Among 11 crystals of space group R3 that contain oxygen, one with a band gap of 3.7 eV, within 0.1 eV, is to be found. Candidates are calculated one by one with r2SCAN in VASP.

From earlier calculations we already know the formation energy of every candidate. These values are collected in the following table.

| candidate | formation energy (eV/atom) |
|---|---|
| NaLiNb2O6 | -2.8148 |
| Fe3TeO6 | -1.3284 |
| MgCdSn2O6 | -2.0000 |
| LuScAl2O6 | -3.5859 |
| NaFeBi2O6 | -1.3805 |
| Fe3SO6 | -1.2403 |
| CsCdP3O6 | -1.8737 |
| MgCdGePbO6 | -1.7024 |
| TiV2RuO6 | -2.4541 |
| TaNbH2O6 | -2.1410 |
| Fe3SeO6 | -1.1946 |

Since earlier results for crystals of space group R3 that contain oxygen show the band gap mostly falling as the formation energy rises, we choose candidates with this in mind.

1. The first candidate is NaFeBi2O6, and its band gap comes out as 0.5 eV.
2. This is too low, so we turn to a crystal with a lower formation energy: NaLiNb2O6, with -2.8148 eV/atom. It gives 3.7 eV.

This crystal meets the requirement, and we stop here after two runs.